We have 10 crystals of three elements and want the one whose shear modulus is 21.7 GPa, give or take 3.0 GPa. Each candidate is calculated separately with PET-MAD-S 1.6 in UPET. Previous calculations have already provided the mean nearest-neighbour distance of all candidates, as shown here:

\begin{tabular}{lr}
\hline
candidate & mean nearest-neighbour distance (Å) \\
\hline
Sn4Se7S (R3m) & 2.680 \\
In4Se5S (P1) & 2.557 \\
Mg6AlSn (P-6m2) & 3.087 \\
Na2HF (P4/mmm) & 2.323 \\
Zr5CN4 (R-3m) & 2.298 \\
Zr2HfN4 (Imma) & 2.118 \\
Zn4CdS5 (R3m) & 2.347 \\
HfWO5 (Pc) & 1.878 \\
Si5Ge6Sn (P3m1) & 2.424 \\
TiRu2Mo (P4/mmm) & 2.644 \\
\hline
\end{tabular}

Looking at earlier results for crystals of three elements, the ones with a larger mean nearest-neighbour distance mostly show a lower shear modulus, so the mean nearest-neighbour distance serves as a guide in the choice.

The first candidate is Zr2HfN4, and its shear modulus comes out at 99.2 GPa. Too high. A larger mean nearest-neighbour distance should help, so Sn4Se7S is next, with a mean nearest-neighbour distance of 2.680 Å, and it gives 23.0 GPa. Sn4Se7S meets the target with 23.0 GPa, after two runs.